Using PET-OMat-S in UPET, we look for the strain along [001] under uniaxial stress that brings the mean nearest-neighbour distance of MgZn2O3 (I4/mmm) to 2.115 Å, within 0.002 Å. What we have to work with is a fixed set of settings, namely -2.25, -1.5, -0.75 and 0 %.

First we try 0 %. That gives 2.146 Å. What we have so far is too high. Physics helps here: stretching a crystal usually moves its atoms apart. Following that, the next setting is -1.5 %, and it gives 2.114 Å.

That is within the tolerance of the target, so the search stops here. Exactly 2.115 Å would come at about -1.453 %, interpolating between the runs.